Pressure required for a target volume per atom of AlBN2 (C2/m)

The pressure is sought at which AlBN2 (C2/m) has a volume per atom of 9.987 Å³ within 0.060 Å³. Each run is a rev-vdW-DF2 calculation in VASP. Runs can be performed at 0, 1.5, 3 and 4.5 GPa and at no other setting.

The first run, at 0 GPa, gives 10.898 Å³. The current value is too high. It is known that pressure lowers the volume per atom, so the search moves to 1.5 GPa and obtains 10.384 Å³.

The last two runs, joined by a straight line, reach the target at about 2.7 GPa. The run at 3 GPa, the nearest setting, yields 10.004 Å³. The target 9.987 Å³ is met within the tolerance, which ends the search after three runs.